Using VASP 6.6.1 with PBE, candidates from 10 crystals of space group R3m that contain sulfur are calculated one by one until one has a maximum zone-centre phonon frequency without LO shift of 229 cm⁻¹ within 10 cm⁻¹.

Listed below is the mean nearest-neighbour distance for each candidate, taken from earlier calculations.

| candidate | mean nearest-neighbour distance (Å) |
|---|---|
| Zn5SeS4 | 2.3668 |
| Zn2Cd2HgS5 | 2.4445 |
| Cd4HgS5 | 2.5720 |
| Cd5Se4S | 2.6481 |
| SnPbTeS | 3.0210 |
| Cu3AgSO | 1.9746 |
| AlCuSeS | 2.2854 |
| Al2CS | 2.0441 |
| Cu3AuSO | 1.9519 |
| CuSbSO | 2.2693 |

Guiding the choice is a trend from earlier results for crystals of space group R3m that contain sulfur: those with a larger mean nearest-neighbour distance mostly have a lower maximum zone-centre phonon frequency without LO shift.

For Cd4HgS5, the first candidate, the maximum zone-centre phonon frequency without LO shift is 280 cm⁻¹.

Above target, so the search moves to a larger mean nearest-neighbour distance: Cd5Se4S at 2.6481 Å gives 261 cm⁻¹.

Too high. Turning to a larger mean nearest-neighbour distance, the next candidate is SnPbTeS (3.0210 Å), which gives 160 cm⁻¹.

No untried candidate has a mean nearest-neighbour distance between 2.6481 Å and 3.0210 Å, which is where the results so far and the search rule place the wanted crystal. The search therefore stops here. Of all results, the one for Cd5Se4S came closest, with 261 cm⁻¹.